Using PBEsol in the unnamed plane-wave code, I searched for the biaxial strain in the (0001) plane at which SrHfO3 (R-3) has a volume per atom of 14.404 Å³, within 0.020 Å³. I can only run the calculation at the following settings: -1, 0, +1 and +2 %.

The first run, at 0 %, gives 14.563 Å³.

The current value is too high. From physics, stretching a crystal usually gives it more volume. The next setting is therefore −1 %, and there the value is 14.405 Å³.

That result lies close enough to the target of 14.404 Å³, and the search stops after two runs.